The question addressed here is what pressure gives InAu4Sb (F-43m) a change in volume per atom of -3.0 %, to within 0.2 %. Each step is a calculation with PBEsol, carried out in GPAW 26.7.0. The available settings are limited to 2, 4, 6 and 8 GPa.

At 8 GPa, the starting point, the result is -5.5 %. An undershoot at the very first run, which used the outermost setting, leaves a single direction open. Moving one step in that direction, to 4 GPa, gives -3.0 %. That lies close enough to -3.0 %, and the search stops after two runs.